Among 8 crystals of space group P-6m2, the aim is to find a crystal with a band gap of 1.2 eV, within 0.2 eV. Each candidate is calculated in turn, using PBE+D3(BJ) in Quantum ESPRESSO. These calculations start from structures relaxed in a preceding step with PBEsol.

The following table lists the known mean atomic mass of each candidate.

```
candidate  mean atomic mass (u)
Ca2SbBr                   70.45
Al3Ag                     47.20
In3Ag                    113.08
AgSn3                    116.00
Na3BrCl2                  36.63
La2AlAs3                  88.26
K3Br2Cl                   52.09
AlGaIn2S6                 51.87
```

Earlier results for crystals of space group P-6m2 indicate that a higher mean atomic mass mostly goes with a smaller band gap, and the workflow uses this to choose among the candidates. Starting the search, La2AlAs3 is calculated first and gives 0.0 eV. The result falls short of the target, so the search moves to Ca2SbBr, whose mean atomic mass of 70.45 u is lower. It gives 1.3 eV. This crystal satisfies the target within the tolerance, which ends the search after two runs.